Tuning the volume per atom of WSb2O6 (Aea2) by biaxial strain in the (001) plane

Exercise: at which biaxial strain in the (001) plane does the volume per atom of WSb2O6 (Aea2) reach 12.89 Å³, within 0.03 Å³? We answer this with LDA calculations in the unnamed code. Consider only -3, -2, -1 and 0 %, since runs at any other setting are not possible here.

The first run, at 0 %, gives 13.07 Å³.

The current result is too high. It is known that stretching a crystal usually gives it more volume. The search therefore moves to −1 %, which gives 12.89 Å³. This meets the target of 12.89 Å³ within the tolerance. The search ends after two runs.